**Band gap of NaYC2O6 (C2) as a function of strain along [100] under uniaxial stress**

The strain along [100] under uniaxial stress at which NaYC2O6 (C2) has a band gap of 4.625 eV (tolerance 0.004 eV) is determined from a series of PBE calculations with VASP 6.6.1. Calculations are available only at -1.6, -0.8, 0, +0.8 and +1.6 %.

The first run, at 0 %, gives 4.664 eV. This is too high. The direction of the dependence is not yet known, so a second run is made at +0.8 %. It gives 4.644 eV. By a linear estimate from the two latest runs, the target lies at about +1.56 %. The run is made at +1.6 %, the nearest possible setting, and gives 4.625 eV. This satisfies the tolerance for the target value 4.625 eV, and the search ends after three runs.